At which thickness of a film with (001) faces does the electron affinity of CaMgSi (Pnma) reach 2.686 eV, within 0.010 eV? We answer this with a series of LDA calculations in VASP 6.6.1. The calculations start from structures that had already been relaxed with PBEsol. Only the settings 4.1, 8.2, 12.4 and 16.5 Å were available for the calculations, and any answer must be drawn from them.

The first run, at 4.1 Å, gives 2.420 eV. With the first run at a limit of the range and its value too low, the search could move in one direction only. It turned next to 12.4 Å, and the result was 2.706 eV. With the target bracketed by the runs at 4.1 Å and 12.4 Å, the next calculation at 8.2 Å gives 2.682 eV. The result falls within the tolerance, which ends the search after three runs.